Runs with PBE in VASP are used to find the biaxial strain in the (001) plane at which ZrHfGe2O8 (I-4) reaches a minimum direct gap of 4.3 eV. A deviation of up to 0.1 eV is accepted. Calculations are available only at -4.5, -3, -1.5 and 0 %.

At 0 %, the first run gives 4.0 eV.

The first run used an extreme setting. Its value was too low. Only settings on one side remain. The next run uses −1.5 %. It gives 4.3 eV.

The target of 4.3 eV is reached within the tolerance. The search ends after two runs.